This section searches 14 crystals of space group Cmmm that contain carbon for a lattice parameter c of 3.2704 Å within 0.0100 Å, calculating one candidate after another with HSE06 in the unnamed plane-wave code.

For every candidate the mean atomic mass is available in advance:

```
candidate,mean atomic mass (u)
V4C3O,32.0
Zr4CN3,52.4
Ti4C3O,30.4
Zr3TaC4,62.8
Zr3NbC4,51.8
Zr3VC4,46.6
ZrTa3C4,85.3
Hf4C3O,95.7
Zr4C3O,52.1
Ti4CN3,30.7
ZrTi3C4,35.4
ZrNb3C4,52.2
Hf4CN3,96.0
ZrHf3C4,84.3
```

In earlier results for crystals of space group Cmmm that contain carbon, the lattice parameter c mostly rises with the mean atomic mass: a higher mean atomic mass goes with a larger lattice parameter c. The candidates are chosen accordingly.

Calculation begins with ZrTi3C4, which gives 3.1233 Å. Since the value lies below the target, Zr3TaC4 is chosen for its higher mean atomic mass of 62.8 u. It yields 3.2665 Å. This is the crystal sought. The search is complete after two runs.